We search 11 sulfur-doped crystals for a change in volume per atom of 2.84 %, within 0.20 %. One candidate is calculated at a time, with PBEsol in the unnamed code. The following table gives the known distance to the site's neighbours of the candidates. All values are from earlier calculations.

```json
[
  {"candidate": "PbO2", "crystal structure": "Pa-3", "defect": "S-doped, cell of 48 atoms", "mean distance to neighbours (Å)": 2.559},
  {"candidate": "CaNi4O8", "crystal structure": "R-3m", "defect": "S-doped, cell of 26 atoms", "mean distance to neighbours (Å)": 2.195},
  {"candidate": "Sr5TeSe4", "crystal structure": "I4/m", "defect": "S-doped, cell of 40 atoms", "mean distance to neighbours (Å)": 3.067},
  {"candidate": "PbTe", "crystal structure": "rock salt", "defect": "S-doped, cell of 32 atoms", "mean distance to neighbours (Å)": 3.094},
  {"candidate": "CsAs4F13", "crystal structure": "I-4", "defect": "S-doped, cell of 36 atoms", "mean distance to neighbours (Å)": 2.254},
  {"candidate": "Ag4TeSe5", "crystal structure": "I4/m", "defect": "S-doped, cell of 30 atoms", "mean distance to neighbours (Å)": 2.695},
  {"candidate": "InAgSe2O8", "crystal structure": "C2/m", "defect": "S-doped, cell of 48 atoms", "mean distance to neighbours (Å)": 2.107},
  {"candidate": "Ta4N5", "crystal structure": "I4/m", "defect": "S-doped, cell of 36 atoms", "mean distance to neighbours (Å)": 2.428},
  {"candidate": "Ga2In5As5P2", "crystal structure": "R3m", "defect": "S-doped, cell of 42 atoms", "mean distance to neighbours (Å)": 2.587},
  {"candidate": "InN", "crystal structure": "rock salt", "defect": "S-doped, cell of 32 atoms", "mean distance to neighbours (Å)": 2.520},
  {"candidate": "PH4F", "crystal structure": "P6_3mc", "defect": "S-doped, cell of 36 atoms", "mean distance to neighbours (Å)": 1.388}
]
```

Among sulfur-doped crystals, a larger distance to the site's neighbours mostly goes with a smaller change in volume per atom. Earlier results show this, and the search uses it. Candidate 1 is S-doped Ga2In5As5P2, with a result of 0.29 %. This is too low. So a crystal with a smaller distance to the site's neighbours is next: S-doped InAgSe2O8, with 2.107 Å. It gives 2.48 %. Too low. We pick a candidate with a smaller distance to the site's neighbours, S-doped PH4F (1.388 Å). The result is 5.35 %. After three runs, the search stopped without a hit. The expected range for the distance to the site's neighbours is 1.388 Å to 2.107 Å. This follows from the results and the rule used to pick candidates. No untried candidate is inside this range. The best result was 2.48 %, for S-doped InAgSe2O8.